A crystal with a work function of 5.038 eV, within 0.050 eV, is sought among 12 sheets that contain chromium. One candidate at a time is calculated with PBEsol in GPAW. Earlier calculations provide the mean nearest-neighbour distance for every candidate. The following table collects these values.

| candidate | mean nearest-neighbour distance (Å) |
|---|---|
| NbCrSe2S2 | 2.4072 |
| CrSe2 | 2.4552 |
| CrBiS4 | 2.3976 |
| CrSbS4 | 2.3949 |
| Cr3CoS4Br4 | 2.3471 |
| CrMoGe2Te6 | 2.5933 |
| TaCrSe4 | 2.4958 |
| TaCrTe4 | 2.6825 |
| VCrCl6 | 2.3309 |
| NbCrS4 | 2.3603 |
| CrNiBr6 | 2.4349 |
| CrMoGe2Se6 | 2.4260 |

Earlier results for sheets that contain chromium show that those with a larger mean nearest-neighbour distance mostly have a smaller work function. This guides the choice among the candidates. The search starts with CrSbS4, which gives 6.060 eV. This result is too high, so the next candidate should have a larger mean nearest-neighbour distance. It is CrMoGe2Te6, with a mean nearest-neighbour distance of 2.5933 Å, and gives 4.919 eV. The value lies below the target. The next choice is TaCrSe4, with a smaller mean nearest-neighbour distance of 2.4958 Å. It gives 5.059 eV. This crystal is the one that was sought. Its value matches the target of 5.038 eV within the tolerance.